## Screening of crystals that contain sulfur for minimum direct gap

For 11 crystals that contain sulfur, the question is which one reaches a minimum direct gap of 0.925 eV within 0.070 eV. One candidate after another is calculated with LDA, using GPAW 26.7.0 with local orbitals. The crystal structures were relaxed beforehand with PBEsol. The mean atomic mass is already known for every candidate and is listed below.

```json
[
  {"candidate": "ZnCdSeS", "structure": "R3m", "mean atomic mass (u)": 72.21},
  {"candidate": "Li5PS4Cl2", "structure": "Amm2", "mean atomic mass (u)": 22.07},
  {"candidate": "SrS", "structure": "rock salt", "mean atomic mass (u)": 59.84},
  {"candidate": "MgPbSeS", "structure": "R3m", "mean atomic mass (u)": 85.63},
  {"candidate": "BeCdSeS", "structure": "R3m", "mean atomic mass (u)": 58.11},
  {"candidate": "CdZnS2", "structure": "P3m1", "mean atomic mass (u)": 60.48},
  {"candidate": "MgCdSeS", "structure": "R3m", "mean atomic mass (u)": 61.94},
  {"candidate": "VCu3S4", "structure": "P-43m", "mean atomic mass (u)": 46.23},
  {"candidate": "ZnCd2SeS2", "structure": "I-4m2", "mean atomic mass (u)": 72.22},
  {"candidate": "CdS", "structure": "zinc blende", "mean atomic mass (u)": 72.23},
  {"candidate": "BeHgS2", "structure": "P3m1", "mean atomic mass (u)": 68.43}
]
```

Among crystals that contain sulfur, a higher mean atomic mass has mostly gone with a smaller minimum direct gap in earlier results. The choice of candidate follows this.

The search starts with BeCdSeS, whose minimum direct gap is found to be 1.736 eV. Because the last result is too high, CdS is chosen next for its higher mean atomic mass, 72.23 u. It yields 0.887 eV. In total two runs were needed to find the crystal that was looked for.